I look among 17 crystals that contain cadmium for one with a minimum direct gap of 0.426 eV, within 0.100 eV. Each candidate is calculated separately with SCAN in VASP 6.6.1. The crystal structures come from an earlier relaxation with PBE.

Below is the mean atomic mass of all candidates, known before the search.

| candidate | structure | mean atomic mass (u) |
|---|---|---|
| Cd4B3SbO10 | Cm | 42.43 |
| MgCdO2 | P4/mmm | 42.18 |
| MgCdSeS | P3m1 | 61.94 |
| ZnCdSeS | Cm | 72.21 |
| HfCdSb2 | P3m1 | 133.61 |
| Cd4TeSe3 | P-43m | 101.77 |
| Mg2ZnCdO4 | P3m1 | 36.30 |
| MgCdSe2 | P3m1 | 73.66 |
| Zn2Cd3HgTe6 | P3m1 | 119.51 |
| Li2CdSiO4 | C222_1 | 27.30 |
| AlGaCd3SnO8 | Cm | 48.62 |
| ZnCd4Te3S2 | R3m | 96.19 |
| BeCd2HgTe4 | Pm | 118.10 |
| BeCd2HgS4 | Pm | 70.33 |
| Cd2SeS | Pmn2_1 | 83.96 |
| CaCdCo4O8 | F-43m | 36.87 |
| Cd2SeS | P3m1 | 83.96 |

To pick candidates, I rely on what earlier results show for crystals that contain cadmium: those with a higher mean atomic mass mostly have a smaller minimum direct gap. My first calculation is for MgCdSe2, which gives 1.725 eV. This is too high, so I take a crystal with a higher mean atomic mass next: Zn2Cd3HgTe6, whose mean atomic mass is 119.51 u. It gives 0.395 eV. That fits 0.426 eV within the tolerance, and the search ends after two runs.